## Screening films that contain selenium by surface energy

We calculate the surface energy of 16 films that contain selenium one after the other with PET-MAD-S 1.6 in UPET, until a value lies within 0.010 J/m² of 0.547 J/m².

Earlier calculations already provide the mean nearest-neighbour distance for each candidate. These values are:

| candidate | crystal structure | film | mean nearest-neighbour distance (Å) |
|---|---|---|---|
| Mg3Zn3Se5S(010) | Cm | 18.5 Å | 2.437 |
| ScBSe3(100) | I-4m2 | 5.4 Å | 2.245 |
| CdSe(10-10) | wurtzite | 7.5 Å | 2.578 |
| Zn2SeS(11-20) | R3m | 7.8 Å | 2.311 |
| PbSe(110) | rock salt | 8.7 Å | 2.857 |
| CdSnTeSe(11-20) | R3m | 4.3 Å | 2.691 |
| ZnHgSe2(10-10) | P6_3mc | 10.8 Å | 2.475 |
| Zn5Se4S(100) | I-4m2 | 7.9 Å | 2.367 |
| Cd4PbSe5(100) | Imm2 | 6.6 Å | 2.654 |
| NaInSe2(11-20) | R-3m | 7.9 Å | 2.686 |
| Zn2Hg2SeS3(11-20) | P3m1 | 8.2 Å | 2.374 |
| PdSe2(110) | Pa-3 | 8.8 Å | 2.419 |
| Cd4Te3Se(11-20) | R3m | 4.6 Å | 2.698 |
| MgCd3Se2S2(010) | Cm | 4.2 Å | 2.455 |
| Mg2Cd2TeSe3(11-20) | P3m1 | 6.6 Å | 2.582 |
| Rb2CaHfSe4(010) | C2/m | 8.1 Å | 2.808 |

The search draws on a trend seen earlier for films that contain selenium: a larger mean nearest-neighbour distance mostly comes with a lower surface energy. For CdSnTeSe(11-20), the first candidate, the surface energy comes out at 0.135 J/m². The result falls short of the target. Moving to a smaller mean nearest-neighbour distance, we take ScBSe3(100) (2.245 Å), which gives 0.863 J/m². A linear estimate from the last two results points to a mean nearest-neighbour distance near 2.439 Å. The closest remaining candidate is Mg3Zn3Se5S(010), at 2.437 Å, with 0.466 J/m². A straight line through the last two results puts the target at a mean nearest-neighbour distance of about 2.398 Å. Of the remaining crystals, PdSe2(110) comes nearest (2.419 Å) and gives 0.551 J/m². This is the crystal the search was looking for.